Finding the pressure that gives ScNi2 (cubic Laves) the wanted mean nearest-neighbour distance

At which pressure does the mean nearest-neighbour distance of ScNi2 (cubic Laves) come to 2.5288 Å, within 0.0020 Å? Calculations with r2SCAN+rVV10 in VASP 6.6.1 answer this. Calculations can be run only at the following settings: 0, 2.5, 5 and 10 GPa.

At 2.5 GPa, the first calculation gives 2.5423 Å. So far the result is too high. It is known that pressure usually brings the atoms closer together, and this points to 5 GPa as the next setting. That run gives 2.5301 Å. This is within the tolerance, so the search ends here after two runs.